Among 14 crystals that contain copper, one with a minimum optical phonon frequency of 90.6 cm⁻¹ within 2.0 cm⁻¹ is sought. The calculations use PET-MAD-S 1.6+D3(BJ) in UPET, one candidate at a time.

Each candidate's bulk modulus, taken from earlier calculations, appears in the following table.

\begin{tabular}{lrr}
\hline
candidate & structure & bulk modulus (GPa) \\
\hline
CuC2N3 & Cmcm & 16 \\
Al2Cu2SeS3 & C2 & 82 \\
Cu2WSe2S2 & Cmm2 & 27 \\
GaCd2CuS4 & I-42m & 71 \\
In3CuP2Te2 & P-4m2 & 58 \\
GaCu2BSe4 & I-4 & 77 \\
ZnCu2SiSeS3 & Cm & 82 \\
AlCuTe2 & P3m1 & 53 \\
In2Cu2SeS3 & C2 & 70 \\
GaCuW2O8 & P2 & 163 \\
Ga2Cu2SeS3 & C2 & 78 \\
GaCuTeS & R3m & 60 \\
CdCu2SiSe4 & I-42m & 67 \\
CuBiSbCl & P3m1 & 34 \\
\hline
\end{tabular}

The choice of candidates draws on earlier results for crystals that contain copper, in which those with a higher bulk modulus mostly show a higher minimum optical phonon frequency.

The search begins with AlCuTe2, which gives 42.1 cm⁻¹.

Too low. Next is GaCuW2O8, whose bulk modulus of 163 GPa is higher, with a result of 90.6 cm⁻¹.

Being within the tolerance, this crystal concludes the search.